# Finding a match for a given Young's modulus in crystals that contain phosphorus

Search among 12 crystals that contain phosphorus for a Young's modulus of 71.89 GPa, tolerance 4.00 GPa. Method: PET-OMAD-S in UPET 0.3.1, one candidate per run.

Formation energy for each candidate, known from earlier calculations:

<table>
<tr><th>candidate</th><th>formation energy (eV/atom)</th></tr>
<tr><td>In2AsP (I-42d)</td><td>-0.200</td></tr>
<tr><td>NbP (I4_1md)</td><td>-1.100</td></tr>
<tr><td>Ga4SbAs2P (Pmm2)</td><td>-0.268</td></tr>
<tr><td>CdSnP2 (R3m)</td><td>-0.023</td></tr>
<tr><td>AlGaPN (Cm)</td><td>-0.558</td></tr>
<tr><td>AlIn5AsP5 (P1)</td><td>-0.251</td></tr>
<tr><td>K4HgP2 (R-3m)</td><td>-0.376</td></tr>
<tr><td>KZnP (P6_3/mmc)</td><td>-0.448</td></tr>
<tr><td>Al3GaSb3P (Amm2)</td><td>-0.155</td></tr>
<tr><td>AlTlPN (Pmc2_1)</td><td>-0.202</td></tr>
<tr><td>Y4AsP3 (Pm-3m)</td><td>-1.657</td></tr>
<tr><td>Sc5GaP6 (P4/mmm)</td><td>-1.257</td></tr>
</table>

Earlier results on crystals that contain phosphorus are used here. In that group, the Young's modulus is mostly lower where the formation energy is higher.

We start with AlTlPN. Result: 104.98 GPa. Too high. We choose CdSnP2, with a higher formation energy of -0.023 eV/atom. It gives 59.82 GPa. Linear estimate from the last two results: formation energy near -0.071 eV/atom. Closest remaining candidate: Al3GaSb3P, at -0.155 eV/atom. Result: 72.54 GPa. That matches the target of 71.89 GPa. This is the crystal sought.